InAg (P3m1): vary strain along [0001] under uniaxial stress until the volume per atom is 20.813 Å³ (tolerance 0.003 Å³). Calculated with SCAN using VASP. Runs are available only at -0.8, 0, +0.8 and +1.6 %.

Run 1, at 0 %: 20.774 Å³. Because stretching a crystal usually gives it more volume, a value that is too low calls for a step toward +1.6 %. Run at +1.6 %: 20.819 Å³.

Since the target falls between 0 % and +1.6 %, the next run is at +0.8 %. It gives 20.812 Å³. The result is close enough to 20.813 Å³. Search ends. Exactly 20.813 Å³ would lie near +0.914 %, interpolating between the runs.